This section determines the share of Ca replaced by Ag at which the volume per atom of Ca (fcc) reaches 17.87 Å³, within 1.00 Å³, using PET-OMat-S calculations in UPET. Runs can be carried out at 0, 25, 50, 75 and 100 %, and at no other setting.

The search begins at 0 %, where the result is 42.05 Å³. The value from the first run, made at the end of the available range, is too high. The search accordingly moves to the settings that remain on one side, beginning with 25 %, which gives 32.70 Å³.

By a linear estimate through the last two points, the target lies at about 65 %. The next run therefore uses 75 % and gives 21.38 Å³. The last two runs, joined by a straight line, point to roughly 91 %. At 100 %, the closest setting that can be used, the result is 17.86 Å³. This satisfies the tolerance, which concludes the search.